Among 10 crystals that contain sulfur, we want the one whose band gap lies within 0.100 eV of 0.685 eV. We calculate the band gap for one candidate at a time with PBEsol, using CP2K 2026.2. Structural relaxation was done separately, with r2SCAN, ahead of the calculations reported here.

We already have the mean atomic mass for all candidates, as listed here.

| candidate | structure | mean atomic mass (u) |
|---|---|---|
| NaLiTa2S6 | Amm2 | 58.4 |
| ZrHfSnS6 | P3m1 | 64.5 |
| Ca2SF2 | P-3m1 | 30.0 |
| Sr2RuS2O2 | Imm2 | 53.2 |
| K2In2TeSO2 | Pmm2 | 62.4 |
| Na2SrSnS4 | I-42m | 47.6 |
| Na2SO4 | Fddd | 20.3 |
| Zn4TeSe2S | Cm | 72.4 |
| Zr6FeTeS | P-6 | 84.8 |
| Zr4S5O3 | Pm | 47.8 |

Earlier results for crystals that contain sulfur show that those with a higher mean atomic mass mostly have a smaller band gap. We use this to guide the choice of the next candidate. The calculation for K2In2TeSO2, our first candidate, returns 0.000 eV. To bring the value up toward the target, we try a lower mean atomic mass. Sr2RuS2O2, at 53.2 u, gives 0.000 eV. Since the value is too low, the next choice is Na2SrSnS4, whose mean atomic mass of 47.6 u is lower. It yields 2.303 eV. The last two results, joined by a straight line, indicate a mean atomic mass of about 51.5 u. The next candidate is therefore Zr4S5O3, whose mean atomic mass of 47.8 u is closest, and the calculation gives 0.717 eV. This is close enough to the target, and the search among the candidates ends here after four runs.